# Search among crystals that contain zirconium for a crystal with a given transverse speed of sound

I want to find, among 11 crystals that contain zirconium, one with a transverse speed of sound of 2.608 km/s, within 0.070 km/s. I compute the candidates one after another with PET-OMat-S in UPET.

Earlier calculations give the following volume per atom for the candidates.

| candidate | volume per atom (Å³) |
|---|---|
| Zr2Hf2NbN5 (R-3m) | 11.7 |
| Zr3Hf5S4 (Cm) | 19.8 |
| ZrHf3Ti2N6 (C2/m) | 11.1 |
| ZrPd5 (F-43m) | 16.6 |
| ZrTi3Si4 (Pm) | 15.7 |
| Zr3HfCu2 (P2/m) | 19.2 |
| Zr4NbN5 (Immm) | 11.9 |
| ZrHfS (Imm2) | 19.9 |
| ZrRu3C (Pm-3m) | 13.7 |
| ZrPtSi2 (Pmn2_1) | 15.9 |
| Zr2TiTaSi8 (C222) | 15.6 |

In earlier results for crystals that contain zirconium, the ones with a larger volume per atom have mostly shown a lower transverse speed of sound. This guides which candidate I try next.

1. Run 1: ZrTi3Si4, with a transverse speed of sound of 4.411 km/s.
2. The value is above the target. I move to ZrHfS, whose volume per atom is larger (19.9 Å³), and obtain 2.618 km/s.

With this crystal the target is met, and I end the search after two runs.